**Finding the strain along [001] under uniaxial stress that gives YAlO3 (Imma) the wanted maximum zone-centre phonon frequency without LO shift**

The question here is at which strain along [001] under uniaxial stress the maximum zone-centre phonon frequency without LO shift of YAlO3 (Imma) reaches 766 cm⁻¹, within 1 cm⁻¹. I answer it with calculations using PBEsol in VASP. The setup allows runs at -0.75, 0, +0.75 and +1.5 %, with no settings in between or beyond these.

I start at +0.75 %, which gives 755 cm⁻¹. That is lower than wanted. A second run at -0.75 %, to find the direction, gives 765 cm⁻¹. With this result inside the tolerance, the search is complete after two runs.